Which of 14 crystals of space group I4mm has a Debye temperature of 548.91 K, within 10.00 K? The Debye temperature is calculated with PET-MAD-S 1.6 in UPET, one candidate at a time. Earlier calculations provide these volumes per atom for the candidates:

| candidate | volume per atom (Å³) |
|---|---|
| ScIrSi3 | 16.068 |
| Zr3HfIn4N8 | 12.414 |
| Hf2NbC2N | 11.784 |
| WSiGe | 14.176 |
| Cs4Ca4SbAs2P | 38.170 |
| W2MoSi3Ge3 | 14.165 |
| Cs2PtClF5 | 21.958 |
| AlGaInSb3 | 26.922 |
| BaCu2AsP | 19.978 |
| Mg5TeSe2S2 | 20.834 |
| AlWBi | 18.674 |
| ScInBiN3 | 13.726 |
| Cs2InAgClF5 | 20.765 |
| ZrHf2C2N | 12.408 |

For crystals of space group I4mm, earlier results show volume per atom and Debye temperature mostly moving in opposite directions. A larger volume per atom therefore points to a lower Debye temperature.

The first candidate is W2MoSi3Ge3, with a Debye temperature of 537.87 K. The value falls short of the target, which points to a smaller volume per atom. ScInBiN3, with 13.726 Å³, gives 400.84 K. For ScInBiN3, the result moved away from the target. The volume per atom is only a rough guide, and another candidate comes next. Since the result lies below the target, Hf2NbC2N comes next, with a smaller volume per atom of 11.784 Å³. Its value is 548.09 K. This crystal fits the target, and no further candidates are needed.